The elastic constant C44 of 15 crystals that contain germanium is calculated one candidate after another with SevenNet-0 in SevenNet 0.13.0, until one is within 4.00 GPa of 21.77 GPa. Values of the volume per atom from earlier calculations are available for the candidates and are summarised below.

```json
[
  {"candidate": "Zr3Ge3N8", "structure": "R3", "volume per atom (Å³)": 14.025},
  {"candidate": "Ir3Ge", "structure": "I4/mcm", "volume per atom (Å³)": 14.501},
  {"candidate": "SiGe3", "structure": "P-4m2", "volume per atom (Å³)": 22.684},
  {"candidate": "HfGeN2", "structure": "P4/mmm", "volume per atom (Å³)": 11.841},
  {"candidate": "Ge11Sn", "structure": "P3m1", "volume per atom (Å³)": 24.849},
  {"candidate": "BaIn2AuGe", "structure": "I4mm", "volume per atom (Å³)": 27.038},
  {"candidate": "Zr2SiGeO8", "structure": "I-4m2", "volume per atom (Å³)": 11.776},
  {"candidate": "GeSn3TeS7", "structure": "R3m", "volume per atom (Å³)": 24.530},
  {"candidate": "In2Pd3Ge", "structure": "R-3m", "volume per atom (Å³)": 17.776},
  {"candidate": "HfZn2GeO6", "structure": "R3", "volume per atom (Å³)": 10.847},
  {"candidate": "Si7GeC8", "structure": "P3m1", "volume per atom (Å³)": 10.712},
  {"candidate": "Ge4Te3Se", "structure": "Pm-3m", "volume per atom (Å³)": 26.167},
  {"candidate": "Ca3GeN", "structure": "Pm-3m", "volume per atom (Å³)": 22.566},
  {"candidate": "LaTaSiGeO8", "structure": "I-4m2", "volume per atom (Å³)": 12.600},
  {"candidate": "Si4GeC5", "structure": "R3m", "volume per atom (Å³)": 10.834}
]
```

Earlier results for crystals that contain germanium show that those with a larger volume per atom mostly have a lower elastic constant C44. This was used to guide the choice.

The first calculation is for Ca3GeN and gives 37.27 GPa.

Too high a value calls for a larger volume per atom. The next candidate, Ge4Te3Se with 26.167 Å³, gives 19.87 GPa.

This crystal is therefore the one that was looked for.